The task is to find the biaxial strain in the (001) plane at which Cs2NaAlCl6 (Fm-3m) has a density of 3.389 g/cm³. A deviation of 0.007 g/cm³ is allowed. Each run uses PBEsol in Quantum ESPRESSO 7.5. Only a fixed set of settings is available. These are -3, -2, -1 and 0 %.

A first run at -3 % gives 3.437 g/cm³. The last result was too high. The next step follows from the fact that stretching a crystal usually lowers its density. We therefore try -1 %. The run gives 3.346 g/cm³. A linear estimate from the last two runs points to about -1.9 %. We take the nearest setting, -2 %. The result is 3.391 g/cm³. The result agrees with 3.389 g/cm³ within the tolerance. The search ends after three runs.